**Screening crystals of space group P-6m2 for a target elastic constant C13**

Sought is the one among 8 crystals of space group P-6m2 whose elastic constant C13 equals 124.16 GPa within 4.00 GPa. Each candidate is calculated in turn with MACE-MPA-0 using MACE.

Earlier calculations give the following values of volume per atom for the candidates.

| candidate | volume per atom (Å³) |
|---|---|
| KCa4AsO3 | 24.219 |
| Ni3AgBi | 16.508 |
| ZrHf7N8 | 11.742 |
| Ti12In2SiSn | 17.370 |
| Ba6GeTeN2 | 32.965 |
| TbSnAs | 24.742 |
| MgHfIn2O6 | 13.085 |
| YSc2AlO6 | 12.646 |

Among crystals of space group P-6m2, a larger volume per atom has mostly gone with a lower elastic constant C13 in earlier results, and the search uses this as a guide.

1. A first calculation, for Ni3AgBi, yields an elastic constant C13 of 41.83 GPa.
2. The next candidate, ZrHf7N8, has a smaller volume per atom (11.742 Å³), as the last result was too low. It gives 147.31 GPa.
3. The last two results, joined by a straight line, point to a volume per atom of about 12.788 Å³. Taking YSc2AlO6 (12.646 Å³), the closest remaining, gives 87.25 GPa.

After three runs, the search ends without a match. The results and the guiding rule place the volume per atom of the wanted crystal between 11.742 Å³ and 12.646 Å³, but no candidate not yet tried lies in that interval. Closest result: ZrHf7N8, with 147.31 GPa.